# Screening crystals that contain bismuth by longitudinal speed of sound

Target: a longitudinal speed of sound of 3.14 km/s, within 0.10 km/s. Candidates: 11 crystals that contain bismuth. Method: SevenNet-l3i5+D3(BJ) in SevenNet 0.13.0, one calculation per candidate. From previous calculations, the mean nearest-neighbour distance of every candidate is known. The table lists them.

```
candidate	structure	mean nearest-neighbour distance (Å)
LaScFeBiO6	R3	2.1043
NaBiSe2	R-3m	2.9527
NaBiO3	R-3c	2.1610
LiBiSCl2	Cmcm	2.5339
TaNbBi2O8	P2/c	1.9492
Li2YBiS4	C2/m	2.6786
Na2NbBiO6	R3	2.0711
Sr2Ca2BiSbO	I4mm	2.7695
TaBi2AsO8	P2/c	1.8857
Hg3BiSbS2Cl8	Cm	2.5568
NaSn2BiO6	P4/mmm	2.1763
```

In earlier results for crystals that contain bismuth, a lower longitudinal speed of sound mostly came with a larger mean nearest-neighbour distance, so the mean nearest-neighbour distance serves as a guide. First up is NaSn2BiO6, which gives 5.93 km/s. The result is above the target. Moving to a larger mean nearest-neighbour distance, we try NaBiSe2 (2.9527 Å), which gives 3.21 km/s. This crystal fits the target, and the search ends here.